For Ta3NbO10 (Pm), we searched for the biaxial strain in the (001) plane that brings the minimum direct gap to 2.995 eV, allowing a deviation of 0.020 eV, using r2SCAN as implemented in the unnamed code. We used structures that had previously been relaxed with LDA. Runs are available at -1.6, -0.8, 0, +0.8 and +1.6 % and at no other settings.

Beginning at 0 %, we find 3.090 eV. The result is above the target, but from one run the direction to take is unclear. A run at -1.6 % gives 2.869 eV. The linear estimate based on the last two runs is about -0.69 %. Running at -0.8 %, the nearest setting on offer, gives 2.989 eV. This meets the target of 2.995 eV within the tolerance, which concludes the search.